Take 13 crystals of space group Pmm2. We're looking for a maximum zone-centre phonon frequency without LO shift of 674.19 cm⁻¹, to within 20.00 cm⁻¹. We compute one candidate at a time, with MACE-MPA-0 in MACE. The table below shows the volume per atom for each candidate. We have these from earlier calculations.

```
candidate   volume per atom (Å³)
MgNiPI                     25.10
TiAl4Co2Mo                 14.11
YSc3Al2N6                  11.10
CoNi6Pt                    11.61
Mg6Te2SeS3                 27.49
HfAg5Sn2                   19.67
Zr2HfTiN4                  11.51
Al2Ni6BiSb                 15.19
Zr2TiNbSi4                 16.68
AlGaIn2As4                 26.56
Al3BAs2P2                  19.67
Ca2Ag2SbAs                 25.05
Sc3Al2GaN6                 10.26
```

For crystals of space group Pmm2, a larger volume per atom mostly goes with a lower maximum zone-centre phonon frequency without LO shift. That is what earlier results show. So it guides our choice.

First candidate: Zr2HfTiN4. Result: 522.15 cm⁻¹. That's below the target. We go for a smaller volume per atom: Sc3Al2GaN6, with 10.26 Å³. Result: 673.48 cm⁻¹. That is close enough to 674.19 cm⁻¹. We are done after two runs.